Which of 9 crystals that contain cobalt has a quasiparticle mass enhancement of 1.6, within 0.1? The quasiparticle mass enhancement is calculated with PBEsol+DMFT in w2dynamics, one candidate at a time. The structures used here come from an earlier relaxation with r2SCAN. The DMFT results are for the paramagnetic state at 600 K. Previous calculations supply the maximum instantaneous d-shell moment for all candidates. They are collected in the following table.

```
candidate    structure  max. instantaneous moment of a d shell (μB)
Co3IrSi3Ge          R3                                        1.334
Al7Co4NiPt2         Pm                                        1.349
CoCu8           I4/mmm                                        1.682
CoTe2        CdI2 type                                        1.327
Al3CoNi2         P-3m1                                        1.333
Al2CoCu           Cmme                                        1.326
CrCo10W             Cm                                        2.068
Al3Co         P6_3/mmc                                        1.310
CoCu7            P-6m2                                        1.652
```

For crystals that contain cobalt, earlier results link maximum instantaneous d-shell moment and quasiparticle mass enhancement: where the maximum instantaneous d-shell moment is larger, the quasiparticle mass enhancement is mostly larger. This trend guides the choice. We start with CoTe2 and obtain 1.2. The value falls short of the target. A crystal with a larger maximum instantaneous d-shell moment is next, Al7Co4NiPt2 with 1.349 μB, and it gives 1.6. This is the crystal sought. It was found after two runs.